Among 9 films with (110) faces, we look for one with an ionisation energy of 5.84 eV, within 0.04 eV. The ionisation energy is calculated with LDA using VASP, for one candidate after another.

We begin with what is already known. Earlier calculations provide the mean nearest-neighbour distance for every candidate, and these values are collected here.

```json
[
  {"candidate": "HfSiO4(110)", "crystal structure": "I4_1/amd", "film": "6.9 Å", "mean nearest-neighbour distance (Å)": 1.71},
  {"candidate": "Mg2Ge(110)", "crystal structure": "antifluorite", "film": "9.0 Å", "mean nearest-neighbour distance (Å)": 2.69},
  {"candidate": "GaN(110)", "crystal structure": "zinc blende", "film": "7.9 Å", "mean nearest-neighbour distance (Å)": 1.88},
  {"candidate": "InAs(110)", "crystal structure": "zinc blende", "film": "6.4 Å", "mean nearest-neighbour distance (Å)": 2.61},
  {"candidate": "BP(110)", "crystal structure": "zinc blende", "film": "7.9 Å", "mean nearest-neighbour distance (Å)": 1.91},
  {"candidate": "ZnTe(110)", "crystal structure": "zinc blende", "film": "10.6 Å", "mean nearest-neighbour distance (Å)": 2.57},
  {"candidate": "CsCl(110)", "crystal structure": "CsCl type", "film": "14.0 Å", "mean nearest-neighbour distance (Å)": 3.41},
  {"candidate": "MgO(110)", "crystal structure": "zinc blende", "film": "11.2 Å", "mean nearest-neighbour distance (Å)": 1.92},
  {"candidate": "IrSbS(110)", "crystal structure": "Pmn2_1", "film": "12.1 Å", "mean nearest-neighbour distance (Å)": 2.40}
]
```

Among films with (110) faces, earlier results show a general pattern: where the mean nearest-neighbour distance is larger, the ionisation energy is mostly lower. This helps guide the search.

1. The first candidate is GaN(110), with an ionisation energy of 6.02 eV.
2. This is above the target. A larger mean nearest-neighbour distance should help. MgO(110) has a mean nearest-neighbour distance of 1.92 Å, and its result is 5.82 eV.

This matches the target within the tolerance, so this crystal is the one we were looking for.